Search among 11 crystals that contain zirconium for a band gap of 3.9 eV within 0.1 eV, calculating one candidate at a time with vdW-DF in SIESTA. From earlier calculations, the candidates have the following formation energies.

<table>
<tr><th>candidate</th><th>structure</th><th>formation energy (eV/atom)</th></tr>
<tr><td>Sr2ZrTiO6</td><td>Fm-3m</td><td>-3.53</td></tr>
<tr><td>Zr2HfTiO8</td><td>Amm2</td><td>-3.52</td></tr>
<tr><td>CaZrSeC</td><td>P3m1</td><td>-0.68</td></tr>
<tr><td>Ba2SrZrTi2O9</td><td>Cmmm</td><td>-3.48</td></tr>
<tr><td>Zr2HfSnO8</td><td>P-42m</td><td>-3.09</td></tr>
<tr><td>Zr2HfTiSe8</td><td>Amm2</td><td>-1.26</td></tr>
<tr><td>ZrO2</td><td>P4_2/nmc</td><td>-3.62</td></tr>
<tr><td>Zr2N2O</td><td>I4/mmm</td><td>-2.40</td></tr>
<tr><td>ZrHf4N5</td><td>I4/mmm</td><td>-1.91</td></tr>
<tr><td>ZrSi2</td><td>Cmcm</td><td>-0.51</td></tr>
<tr><td>ZrTa2CN2</td><td>Cm</td><td>-1.12</td></tr>
</table>

The choice is guided by earlier results for crystals that contain zirconium: where the formation energy is higher, the band gap is mostly smaller.

Beginning with ZrTa2CN2, the result is 0.0 eV. That is too low, so the next candidate has a lower formation energy: ZrO2, with -3.62 eV/atom. It gives 3.9 eV. This crystal meets the target of 3.9 eV within tolerance. Search ends.